# Finding the biaxial strain in the (0001) plane at which Co3Rh3Ru2 (P3m1) reaches a target volume per atom

The aim is the biaxial strain in the (0001) plane at which Co3Rh3Ru2 (P3m1) has a volume per atom of 13.065 Å³, to within 0.030 Å³. Calculations use PBEsol in VASP. Runs are restricted to 0, +1, +2 and +3 %, and the search is confined to these settings.

The search begins at 0 %, with a result of 12.518 Å³. It is known that stretching a crystal usually gives it more volume. Because the current value is too low, the next run used +2 % and obtained 12.873 Å³. By a straight line through the last two runs, the target lies at about +3.1 %. Taking the nearest setting, +3 %, the result is 13.045 Å³. That result is within the tolerance, and the search stops after three runs.